### Searching crystals that contain lead for a crystal with the wanted shear modulus

The task is to find, among 13 crystals that contain lead, one whose shear modulus is 41.7 GPa, within 2.0 GPa. I calculate candidates one by one with SevenNet-l3i5 in SevenNet. The table below lists the volume per atom of each candidate from earlier calculations.

| candidate | structure | volume per atom (Å³) |
|---|---|---|
| Sr2TiPbO6 | Fm-3m | 13.94 |
| SiGe2Pb | P-4m2 | 27.03 |
| ScTaPb2O6 | Amm2 | 14.22 |
| Ba2PbBiO6 | C2/m | 16.87 |
| Sr2RuPbO6 | P4/mmm | 14.23 |
| Ba2TiPbO6 | Fm-3m | 14.74 |
| TaAlPb2O6 | Pmm2 | 12.59 |
| TiPbSeO2 | P4/mmm | 16.72 |
| SiGe2PbO8 | P2 | 10.23 |
| AlGaPbO4 | Cc | 15.26 |
| SrZrSnPbO6 | Pm | 14.60 |
| Si2Sn3Pb3 | P3m1 | 35.13 |
| ZrHfTi2Pb4O12 | I4mm | 14.15 |

The choice follows a trend from earlier results for crystals that contain lead: a larger volume per atom mostly comes with a lower shear modulus.

1. First comes Ba2TiPbO6. Its shear modulus is 76.8 GPa.
2. The value is too high. Next is SiGe2Pb, with a larger volume per atom of 27.03 Å³, and it gives 19.8 GPa.
3. The value is too low. Next is Ba2PbBiO6, with a smaller volume per atom of 16.87 Å³, and it gives 42.2 GPa.

This meets the target 41.7 GPa within the tolerance, and the search ends with this crystal.